**Screening crystals of four elements by volume per atom**

Among 10 crystals of four elements, one with a volume per atom of 12.4 Å³, within 0.8 Å³, is sought. Each candidate gets a separate PBE calculation in VASP.

The mean atomic mass is already known for every candidate:

\begin{tabular}{lrr}
\hline
candidate & structure & mean atomic mass (u) \\
\hline
Ni2W2CS & Pmn2\_1 & 88.19 \\
LaInCo3Ni2 & P6\_3/mmc & 78.27 \\
AlGa4In3O12 & P-3m1 & 42.12 \\
LaHf2AgO6 & P4/mmm & 69.98 \\
Zn2Cd3HgTe6 & P3m1 & 119.51 \\
Rb3NaMg4F12 & Im-3m & 30.23 \\
Ga3In3Sb4P2 & Cm & 91.88 \\
Cd2Co3Cu3N2 & P-4m2 & 62.03 \\
NdCoNi2B4 & Pm & 45.47 \\
AlGa2InSb4 & Cm & 96.04 \\
\hline
\end{tabular}

Among crystals of four elements, earlier results link a higher mean atomic mass to a larger volume per atom in most cases. The search uses this.

The first run, on AlGa4In3O12, yields 11.5 Å³.

Below the target. Next is Cd2Co3Cu3N2, whose mean atomic mass is higher at 62.03 u, giving 11.9 Å³.

The search ends here. This crystal meets the target of 12.4 Å³.